At which thickness of a film with (10-10) faces does the mean nearest-neighbour distance of Na2MgPb (P6_3/mmc) reach 3.1171 Å, within 0.0040 Å? This section answers the question with PBE calculations in VASP. The set of allowed settings is limited to 4.5, 8.9, 13.4 and 17.8 Å.

At 13.4 Å, the first run gives a value of 3.1083 Å.

That is too low. To find out which way to move, a second run at 4.5 Å is needed. It gives 2.9554 Å.

This took us further from the target. A run on the other side, at 17.8 Å, yields 3.1187 Å.

With this result close enough to 3.1171 Å, the search ends after three runs.

The runs discussed above are gathered in the following table, listed in the order they were carried out.

| thickness (Å) | mean nearest-neighbour distance (Å) |
|---|---|
| 13.4 | 3.1083 |
| 4.5 | 2.9554 |
| 17.8 | 3.1187 |